Using ABINIT 10.8.3 and G0W0@PBE, a series of runs was performed on ZrHfO4 (P-4m2) to locate the strain along [001] under uniaxial stress at which its band gap equals 5.75 eV within 0.01 eV. Before these calculations, all structures were relaxed with PBE. Only the following settings can be computed: -1.5, -1, -0.5 and 0 %.

The value obtained at 0 %, the starting point, is 5.83 eV. With the first run at the outermost setting and its value too high, only settings on the opposite side are left to consider. The next run, at -0.5 %, gives 5.79 eV. A straight line through the last two runs reaches the target at about -1.00 %. The nearest available setting, -1 %, gives 5.75 eV. The tolerance is satisfied with this run, which concludes the search after three runs.